Finding the thickness of a hydrogen-capped film with (110) faces that gives SiC (zinc blende) a desired minimum direct gap

Using GPAW with LDA, we looked for the thickness of a hydrogen-capped film with (110) faces at which SiC (zinc blende) attains a minimum direct gap of 2.126 eV, accepting results within 0.050 eV. Before the calculations reported here, each structure was relaxed with PBEsol. Runs are available at 4.6, 7.7, 10.8 and 13.9 Å and at no other settings.

Our first calculation was done at 13.9 Å. It yields 1.691 eV. Because the first run was already at a limit of the range and came out too low, the remaining choices all fall on one side. 10.8 Å was next in line and produced 1.839 eV.

We are closer now but not there yet, so we went on to 4.6 Å and found 2.767 eV. The results at 4.6 Å and 10.8 Å lie on either side of the target, so 7.7 Å, which lies between them, is the next setting to try. It gives 2.115 eV. This is within the tolerance of the target value, so the search ends here after four runs.